A crystal with the wanted effective electron mass among crystals of four elements

Goal: find which of 15 crystals of four elements has an effective electron mass of 0.16 mₑ, within 0.04 mₑ. We calculate the effective electron mass one candidate at a time with revPBE in VASP. We take structures that were relaxed beforehand with PBE, not with the method of these calculations. The table lists the band gap of every candidate, taken from earlier calculations.

| candidate | structure | band gap (eV) |
|---|---|---|
| LaZr2CuO6 | P4/mmm | 0.81 |
| LaTaPb2O6 | C2/m | 2.09 |
| LaMg2TaO6 | C2/m | 3.27 |
| AlIn2As2P | P3m1 | 0.44 |
| AlGaWO6 | P-42_1m | 1.27 |
| SrSc2TiO6 | R32 | 2.26 |
| Zn3Be2Te3Se2 | R3m | 0.90 |
| Y2Al3BN6 | P3m1 | 2.00 |
| Al3Ga2BN6 | P3m1 | 2.85 |
| Sc2Al3BN6 | P3m1 | 2.53 |
| SrSc2ZrO6 | R32 | 3.18 |
| Zn3Be2Te3S2 | Cm | 0.58 |
| Ba2ZrTiO6 | P4/mmm | 2.21 |
| Ba2TiSnO6 | P4/mmm | 2.20 |
| LaHf2CuO6 | P4/mmm | 0.87 |

The choice follows a trend from earlier results: in crystals of four elements, the band gap and effective electron mass mostly rise together, so a larger band gap points to a larger effective electron mass.

1. First candidate: AlGaWO6. Its effective electron mass comes out at 0.75 mₑ.
2. Since the value is too high, we try AlIn2As2P, which has a smaller band gap (0.44 eV). Result: 0.04 mₑ.
3. We fit a straight line to the last two results and find a band gap of about 0.58 eV. Among the rest, Zn3Be2Te3S2 (0.58 eV) is nearest. It gives 0.18 mₑ.

This crystal fits 0.16 mₑ, so the search closes after three runs.